At what strain along [100] under uniaxial stress is the density of TiNbN2 (P4/mmm) equal to 6.793 g/cm³, within 0.005 g/cm³? We answer with PBE runs in Quantum ESPRESSO 7.5. Only the settings -2, -1, 0, +1 and +2 % can be used for runs.

Start at 0 %: the result is 6.844 g/cm³.

The value is too high. We know that stretching a crystal usually lowers its density, so +1 % is the setting to try, and it yields 6.822 g/cm³.

The last two runs, joined by a straight line, meet the target at about +2.3 %. At +2 %, the nearest setting, the result is 6.796 g/cm³.

The result meets the target 6.793 g/cm³ within the tolerance, so no further run is needed.